## Setting the density of HfSiC2 (P3m1) by share of Hf replaced by Ti

Task: find the share of Hf replaced by Ti at which the density of HfSiC2 (P3m1) reaches 3.597 g/cm³, within 0.200 g/cm³. Calculations use PBE in VASP 6.6.1. We can run at 0, 33.3, 66.7 and 100 % and at no other setting.

At 33.3 %, the first calculation gives 6.092 g/cm³. That is too high. One run does not show which way to go, so a second run is made at 66.7 %. It gives 4.865 g/cm³. The step was too small. Going further, to 100 %, gives 3.521 g/cm³. Result accepted: 100 %, with 3.521 g/cm³. Total: three runs.

The table gives every run described above, in order of execution.

```
share replaced (%),density (g/cm³)
33.3,6.092
66.7,4.865
100,3.521
```